The target was a band gap of 0.46 eV, within 0.01 eV, for MoS2 (R3m), to be reached by choosing the biaxial strain in the (0001) plane. The calculations were done with LDA in CP2K 2026.2. Only 0, +0.75, +1.5 and +2.25 % were available as settings for the runs.

At 0 %, the first result was 0.68 eV.

Because the first run had already used an extreme setting and its value was too high, the search could only move in one direction. The next run used +1.5 %, which gave 0.62 eV.

Still short of the target, the search went further in the same direction, to +2.25 %. The value there was 0.47 eV.

The result matched the target of 0.46 eV within the tolerance, and no further runs were made.